## Biaxial strain in the (001) plane needed for a chosen volume per atom in Rh (fcc)

At which biaxial strain in the (001) plane does the volume per atom of Rh (fcc) reach 14.35 Å³, within 0.02 Å³? Calculations with GFN1-xTB in tblite 0.8.0 are used to find out. The available settings are limited to -1.6, -0.8, 0, +0.8 and +1.6 %.

Run one is at 0 % and comes out at 14.22 Å³. +1.6 % comes next, because the value is too low and stretching a crystal usually gives it more volume. This run gives 14.46 Å³. Drawing a straight line through the last two results puts the target near +0.87 %. We run the nearest available setting, +0.8 %, and get 14.34 Å³. That is within tolerance of the target, so the search stops here after three runs.